Among 10 films that contain gallium, which one reaches an ionisation energy of 6.0 eV within 0.1 eV? PBE calculations in CP2K test one candidate at a time.

The band gap of each candidate is known from earlier calculations and is listed below.

<table>
<tr><th>candidate</th><th>crystal structure</th><th>film</th><th>band gap (eV)</th></tr>
<tr><td>Ga5In3Sb2N10(11-20)</td><td>–</td><td>8 Å, Sb at the surface</td><td>1.4</td></tr>
<tr><td>Ga2S3(11-20)</td><td>R-3c</td><td>9.3 Å</td><td>0.7</td></tr>
<tr><td>GaInBiAs(11-20)</td><td>R3m</td><td>6.7 Å</td><td>0.2</td></tr>
<tr><td>Ga2In3Sb2As3(11-20)</td><td>R3m</td><td>8.8 Å</td><td>0.8</td></tr>
<tr><td>AlGaSbP(11-20)</td><td>P3m1</td><td>6.1 Å</td><td>0.5</td></tr>
<tr><td>GaBiO3(001)</td><td>C2/m</td><td>6.9 Å</td><td>2.3</td></tr>
<tr><td>Al3GaO6(100)</td><td>–</td><td>12 Å, Ga at the surface</td><td>3.6</td></tr>
<tr><td>GaInAsP(11-20)</td><td>P3m1</td><td>6.1 Å</td><td>0.9</td></tr>
<tr><td>AlGa2InO6(100)</td><td>–</td><td>12 Å, In at the surface</td><td>2.2</td></tr>
<tr><td>Ga2Se3(010)</td><td>Cc</td><td>18.0 Å</td><td>1.2</td></tr>
</table>

Earlier results for films that contain gallium show that those with a larger band gap mostly have a higher ionisation energy. This guides the choice among the candidates.

1. For the first candidate, Al3GaO6(100), the ionisation energy comes out as 7.2 eV.
2. The result is too high. A crystal with a smaller band gap follows, AlGa2InO6(100) at 2.2 eV, and gives 6.6 eV.
3. By a linear estimate, the target lies at a band gap of about 0.8 eV. The next candidate is Ga2In3Sb2As3(11-20), nearest at 0.8 eV, with a result of 4.8 eV.
4. A straight line through the two latest results gives about 1.7 eV for the band gap. The nearest candidate left, Ga5In3Sb2N10(11-20) at 1.4 eV, gives 5.0 eV.

The search ends without a match. From the results so far and the rule that guided the search, the wanted crystal should have a band gap between 1.4 eV and 2.2 eV, yet no untried candidate falls in that range. The closest result was 6.6 eV, for AlGa2InO6(100).